**Which of the crystals that contain sulfur has the wanted density**

Which of 14 crystals that contain sulfur has a density of 8.8 g/cm³, within 0.2 g/cm³? We calculate the density for one candidate at a time with rVV10 in the unnamed plane-wave code. The mean atomic mass is already known for each candidate.

\begin{tabular}{lr}
\hline
candidate & mean atomic mass (u) \\
\hline
CdSn5S6 (Cmm2) & 75 \\
NbWSe2S2 (Pm) & 83 \\
SnS2 (P6\_3/mmc) & 61 \\
VW3Se2S6 (P3m1) & 79 \\
AgBP2S6 (C2) & 37 \\
In8WSe6S (P3m1) & 101 \\
NbMoS4 (C2/m) & 53 \\
Re3WSe6S2 (P3m1) & 107 \\
HgGeS (P3m1) & 102 \\
WMo3Se6S2 (Cm) & 84 \\
In4TeSeS2 (P3m1) & 91 \\
NbS2 (Cmcm) & 52 \\
NbWMo2S8 (P-6m2) & 60 \\
H11C23S2O2F5 (P-1) & 11 \\
\hline
\end{tabular}

Earlier results for crystals that contain sulfur link the two properties: a higher mean atomic mass usually means a higher density. We use this to choose. The first calculation, for NbMoS4, gives a density of 4.5 g/cm³. This lies below the target. We move to a higher mean atomic mass and pick Re3WSe6S2 (107 u). It gives 8.7 g/cm³. The target was 8.8 g/cm³, and this crystal meets it. We stop after two runs.